This search looked for the biaxial strain in the (100) plane that brought the band gap of InS (Pnnm) to 1.075 eV, within 0.020 eV, using PBE calculations in Quantum ESPRESSO 7.5. Only 0, +1.2, +2.4 and +3.6 % were available as settings for the runs.

At 0 %, the first result was 1.512 eV. Because the first run had already used an extreme setting and its value was too high, the search could only move in one direction. The next run used +2.4 %, which gave 1.201 eV.

A linear estimate from the last two runs put the target at about +3.4 %, so the next run was at +3.6 %, the closest setting available. It gave 1.066 eV. The result matched the target of 1.075 eV within the tolerance, and no further runs were made.